Searching crystals that contain magnesium for a target band gap

We look for a crystal with a band gap of 3.36 eV, allowing 0.20 eV, among 11 crystals that contain magnesium. One candidate at a time is calculated with PBE in Quantum ESPRESSO.

Previous calculations provide the mean nearest-neighbour distance of each candidate. They are listed in the table below.

| candidate | structure | mean nearest-neighbour distance (Å) |
|---|---|---|
| Mg5Au | R32 | 3.0358 |
| MgZnO2 | I-42d | 1.9909 |
| Mg3ZnO4 | P2_1/m | 2.1231 |
| MgZnSeS | Pmm2 | 2.4331 |
| MgSiO3 | P2_1/c | 1.7090 |
| MgS | P6_3mc | 2.4646 |
| Mg6Te3SeS2 | P-62m | 2.7786 |
| Sr2MgB2O6 | C2/m | 1.6723 |
| SrMgTeSe | R3m | 2.9743 |
| LiMg2Zn | Heusler | 2.8708 |
| LiMg2Hg | Heusler | 2.9385 |

Within crystals that contain magnesium, the band gap has mostly been smaller where the mean nearest-neighbour distance is larger, according to earlier results. This rule, limited to crystals that contain magnesium, steers the choice of candidates.

The first candidate is Sr2MgB2O6, with a band gap of 4.63 eV. Since the result lies above the target, we turn to a crystal with a larger mean nearest-neighbour distance. This is Mg3ZnO4, at 2.1231 Å, and it gives 3.23 eV. That is within the tolerance of the target, and this crystal is the one we wanted.